Here the search runs over crystals, not settings: 13 crystals of space group Pmm2, each calculated in turn with PBE in CP2K 2026.2, until one has a minimum direct gap of 1.5 eV within 0.1 eV. From earlier calculations we already know the mean nearest-neighbour distance for each candidate:

```
candidate,mean nearest-neighbour distance (Å)
BaZr2PbO6,2.21
CaHf2PbO6,2.13
ZnCdSeS,2.47
Al4SbAsP2,2.46
LaTaPb2O6,2.09
GaAl3As4,2.49
BaHf2PbO6,2.21
Al2GaInSb4,2.72
Pb2SeS,2.97
Ba3ZrTi2O9,2.14
CsLaTeSe,3.12
HfPbSO2,2.34
BaTi2PbO6,2.04
```

Earlier results show a rule for crystals of space group Pmm2: if the mean nearest-neighbour distance is larger, the minimum direct gap is mostly smaller. The choice follows this rule. The first candidate is BaTi2PbO6, with a minimum direct gap of 2.6 eV. The result is above the target, so we move to a larger mean nearest-neighbour distance. The crystal HfPbSO2, at 2.34 Å, gives 1.5 eV. That matches 1.5 eV closely enough, and we have found our crystal.